Here we search for the biaxial strain in the (11-20) plane that gives Se (P3_221) a band gap of 0.327 eV, within 0.010 eV. Each run is a calculation with PBE+D3(BJ) in VASP. Only the settings -2, -1, 0, +1 and +2 % can be used for the runs, so we have to pick from this list.

We start at +1 % and get 0.375 eV. The result is too high, but a single run does not show which way to move. A second run at +2 % gives 0.330 eV. With 0.330 eV at +2 %, we have reached the target of 0.327 eV, after two runs.